Screening crystals that contain antimony for a target effective electron mass

Which of 13 crystals that contain antimony has an effective electron mass of 1.266 mₑ, within 0.040 mₑ? We calculate the effective electron mass with PBEsol in Quantum ESPRESSO, one candidate at a time.

We start from the band gap of each candidate, which earlier calculations provide. The values are collected below.

\begin{tabular}{lrr}
\hline
candidate & structure & band gap (eV) \\
\hline
LaSb5O12 & R-3m & 3.2 \\
Al3SbAsP & P3m1 & 0.4 \\
Cd2BiSbO6 & R3 & 1.6 \\
Rb2KAu3Sb2 & R-3m & 1.0 \\
SbO2 & C2/c & 2.2 \\
NbFeSb & half-Heusler & 0.5 \\
Al3InSb2As2 & Pmm2 & 0.4 \\
ScPtSb & half-Heusler & 0.7 \\
Ga6SbAsP4 & Pm & 0.4 \\
PbSb2O6 & P-31m & 1.9 \\
Ca4SbAsSe & P3m1 & 1.1 \\
InPb2SbO6 & P4/mmm & 0.5 \\
B8Sb4AsP3 & I-4m2 & 0.6 \\
\hline
\end{tabular}

For crystals that contain antimony, a larger band gap mostly goes with a larger effective electron mass, according to earlier results. This helps us decide which candidate to try. The first candidate is SbO2, and its effective electron mass comes out as 0.775 mₑ. That is too low, so the next candidate should have a larger band gap: LaSb5O12, with 3.2 eV. It gives 1.281 mₑ. That is close enough to the target of 1.266 mₑ, so the search ends with this crystal after two runs.